We calculate the mean nearest-neighbour distance of AlGa3P4 (P-43m) with PBE in CP2K at several values of the share of P replaced by As, and stop when it reaches 2.492 Å within 0.005 Å. At present the workflow accepts just the settings 0, 25, 75 and 100 %.

The first result is 2.384 Å, at 0 %. Because the first run starts at the end of the available range and falls short of the target, the search continues only on the remaining side. Setting 75 % follows and yields 2.439 Å. The last step goes the right way but not far enough, so we continue to 100 %. It gives 2.490 Å. The result matches 2.492 Å within the tolerance, and the search stops after three runs.